## Determination of the pressure at which ReMoO5 (Cc) attains a specified lattice parameter a

The aim is a lattice parameter a of 12.6465 Å (tolerance 0.0040 Å) for ReMoO5 (Cc), to be reached by adjusting the pressure. All runs are carried out with GPAW 26.7.0 at the PBE level. Calculations are available only at the settings 0, 2, 4 and 8 GPa.

A first calculation is made at 0 GPa, with the result 12.7211 Å. So far the value is too high. It is known that pressure usually shortens the lattice parameters, and the search is therefore moved to 4 GPa, where 12.6786 Å results. From a straight line through the two latest points, the target is expected at about 7.0 GPa. A run at 8 GPa, the nearest possible setting, gives 12.6449 Å. The tolerance is met, and no further runs are needed. In all, three runs were made.